At which share of Se replaced by S does CdSe (zinc blende) have a volume per atom of 26.3 Å³? Tolerance 0.2 Å³. Runs use PBE+D4 in CP2K 2026.2. We can compute at 0, 25, 50, 75 and 100 % and at no other settings.

At 25 % the value is 28.1 Å³. Too high. Probe at 75 % to find the direction. It gives 26.4 Å³. This meets the target of 26.3 Å³. Done after two runs.